For Ti3VO6 (Pm), we want to find the strain along [010] under uniaxial stress at which the transverse strain comes to −0.215 %, within 0.050 %. We answer this with calculations using PBEsol in VASP 6.6.1. It helps to know from the start that runs are possible only at -2, -1, +1 and +2 % and at no setting in between.

As a starting point we choose −1 %, and the calculation gives 0.252 %. At this point the result is too high. Here a basic fact helps us: a crystal that is stretched in one direction usually shrinks across it. Following it, we choose +1 % for the next run and obtain −0.241 %. Because this is within the tolerance, the search is finished after two runs.